Li2Mn3CoO8 (R-3m) with the strain along [11-20] under uniaxial stress varied to match a required volume per atom

The exercise asked at which strain along [11-20] under uniaxial stress the volume per atom of Li2Mn3CoO8 (R-3m) reached 9.680 Å³, within 0.006 Å³. Calculations with PBE in the unnamed plane-wave code were used to answer it. Only 0, +1, +2 and +3 % were open to calculation, so the answer had to be chosen from among these values.

At 0 %, the first calculation gave 9.598 Å³.

Given a value that was too low, and given that stretching a crystal usually gives it more volume, the search moved to +1 %. The calculation returned 9.640 Å³.

The linear estimate from the last two runs was about +2.0 %. The closest setting available was +2 %, and it gave 9.682 Å³.

This fell within the tolerance, so the search was complete after three runs.